Target: a formation energy of −0.9073 eV/atom, within 0.0200 eV/atom. The candidates are 9 crystals that contain magnesium. We run MACE-MPA-0+D3(BJ) calculations in MACE, one crystal after another.

For each candidate, the mean nearest-neighbour distance is known from earlier calculations. The table lists these values.

| candidate | mean nearest-neighbour distance (Å) |
|---|---|
| Mg3Zn2CdSe6 (P3m1) | 2.521 |
| MgZn2S3 (P3m1) | 2.346 |
| MgZn2Te3 (P3m1) | 2.675 |
| MgCdSe2 (P3m1) | 2.595 |
| MgZnCd2Se4 (Cm) | 2.540 |
| MgZn4Te5 (R3m) | 2.662 |
| Mg2AlAgSe4 (I-42m) | 2.468 |
| MgSiN2 (Pna2_1) | 1.824 |
| MgZn2Se3 (P3m1) | 2.477 |

In earlier results for crystals that contain magnesium, candidates whose mean nearest-neighbour distance is larger mostly have a formation energy that is higher. We rely on this when choosing.

First up is MgZnCd2Se4, with a formation energy of −0.7564 eV/atom.

This is too high. So we pick a crystal with a smaller mean nearest-neighbour distance: MgZn2S3, at 2.346 Å. It gives −1.0694 eV/atom.

A straight line through the last two points hits the target near a mean nearest-neighbour distance of 2.446 Å. The best remaining match is Mg2AlAgSe4, at 2.468 Å. Its result is −0.9215 eV/atom.

This crystal meets the target of −0.9073 eV/atom within the tolerance. We stop here, after three runs.